At which biaxial strain in the (0001) plane does SiO2 (P3_221) have a density of 2.709 g/cm³? A deviation of up to 0.009 g/cm³ is accepted. The search uses BKS calculations run in LAMMPS. Calculations can be performed at -2, -1, 0, +1 and +2 % and at no other setting.

The search starts at 0 %. The result is 2.615 g/cm³.

The last result was too low. It follows from physics that stretching a crystal usually lowers its density. The search accordingly proceeds to -2 %. The run gives 2.706 g/cm³. The target of 2.709 g/cm³ is met within the tolerance. The search stops here.